Crystals of the Cu3Au type that contain calcium: locating a target density

Among 8 crystals of the Cu3Au type that contain calcium, the one sought has a density of 3.396 g/cm³, allowing 0.090 g/cm³. Its density is obtained candidate by candidate with PBEsol in VASP.

Known values of mean atomic mass for all candidates are listed below.

```
candidate  mean atomic mass (u)
Ba3Ca                    113.02
Ca3Pb                     81.86
SrCa3                     51.96
Ca3Y                      52.29
Sr3Ca                     75.73
Ca3Hg                     80.21
Ca3Mg                     36.13
Ca3Lu                     73.80
```

For crystals of the Cu3Au type that contain calcium, earlier results show that the density is mostly higher where the mean atomic mass is higher. This rule guides which candidate comes next.

For Ca3Pb, the first candidate, the calculation gives 4.358 g/cm³. With the result too high, Ca3Y is chosen for its lower mean atomic mass of 52.29 u. It returns 2.297 g/cm³. A straight line through the last two results puts the target at a mean atomic mass of about 68.06 u. Of the remaining candidates, Ca3Lu comes nearest (73.80 u) and gives 3.315 g/cm³. The search ends here, since this crystal meets the target of 3.396 g/cm³.